Here we search for the pressure at which the minimum direct gap of YAlInN3 (Imm2) equals 1.576 eV to within 0.020 eV, using optB88-vdW in SIESTA. Before these calculations, all structures were relaxed with r2SCAN. We can only run the calculation at 0, 4, 8 and 16 GPa.

The first run, at 0 GPa, gives 1.353 eV. A first run at the outermost setting gave a value that was too low. The only way to go from there is toward the other end, so we tried 4 GPa next and got 1.474 eV. From a straight line through the two latest points, the target should lie near 7.4 GPa. At 8 GPa, the nearest available setting, we get 1.585 eV. That is inside the tolerance for a target of 1.576 eV, so we stop after three runs.